### Search over pressure for the density of states near the Fermi level of Li2FeOsN6 (R-3)

Li2FeOsN6 (R-3), density of states near the Fermi level. Want 0.59 states/eV per atom, within 0.01 states/eV per atom. Will scan pressure. LDA calculations in GPAW 26.7.0. Structures were relaxed beforehand with a different method, PBE. Settings are limited to 0, 4, 8 and 16 GPa. Other values cannot be run.

At 0 GPa the value is 0.72 states/eV per atom. The value from the first run was too high. That run was already at an end of the available settings. So the search moves to the one side left. Next is 8 GPa, with 0.63 states/eV per atom.

Closer, still short. Further to 16 GPa. Result: 0.59 states/eV per atom. That is within the tolerance. We stop here.